### Which of the crystals that contain phosphorus meets a set minimum direct gap

Which of 11 crystals that contain phosphorus has a minimum direct gap of 0.93 eV, within 0.04 eV? To answer this, WC calculations in FLEUR MaX-R8.1 were run for one candidate at a time. The crystal structures had been relaxed with PBE before these calculations. For all candidates, the mean atomic mass was known beforehand:

```
candidate	mean atomic mass (u)
AlGa2AsP2 (P3m1)	50.5
GaAlP2 (R3m)	39.7
Al4AsP3 (Amm2)	34.5
Ga3AsP2 (I-4m2)	57.7
GaInAsP (I2_12_12_1)	72.6
Ba3BiP (P-6m2)	130.4
Ga2AsP (R3m)	61.3
SrCd2P2 (P-3m1)	74.9
AlInAsP (P3m1)	61.9
GaP (zinc blende)	50.3
AlInP2 (R3m)	50.9
```

Earlier data on crystals that contain phosphorus linked a higher mean atomic mass with a smaller minimum direct gap in most cases. This relation, limited to crystals that contain phosphorus, directed the search. The first candidate was GaAlP2, with a calculated minimum direct gap of 1.63 eV. Too high. A higher mean atomic mass was sought, and SrCd2P2, at 74.9 u, gave 0.58 eV. Linear estimate of the mean atomic mass at the target: about 63.2 u. Nearest remaining candidate: AlInAsP (61.9 u). Result: 0.54 eV. The rule of thumb failed for AlInAsP, whose result lay further from the target. The mean atomic mass was therefore not the whole story, and the search proceeded. Since the value fell short of the target, AlGa2AsP2 was chosen for its lower mean atomic mass of 50.5 u. Its result was 1.16 eV. The last two results, joined by a straight line, pointed to a mean atomic mass of about 54.7 u. Among the remaining crystals, Ga3AsP2 was closest at 57.7 u, giving 0.93 eV. The match was found here, after five runs.